PbO (P4/nmm): adjusting biaxial strain in the plane normal to [001] to reach a wanted volume per atom

At what biaxial strain in the plane normal to [001] does the volume per atom of PbO (P4/nmm) come to 20.02 Å³, within 0.02 Å³? Calculations with PBE+D3(BJ) in the unnamed code will settle this. We should keep in mind that runs can only be made at the following settings: -3, -2.4, -1.2 and 0 %.

Starting at 0 %, we find 20.32 Å³. The value so far is too high. Since stretching a crystal usually gives it more volume, the next setting should lie on the side this indicates, and so we take -1.2 %, which gives 20.18 Å³. The straight line through the two most recent results crosses the target close to -2.57 %. So we run at -2.4 %, the nearest setting, and get 20.01 Å³. That lies within the tolerance of the target, so the search ends here.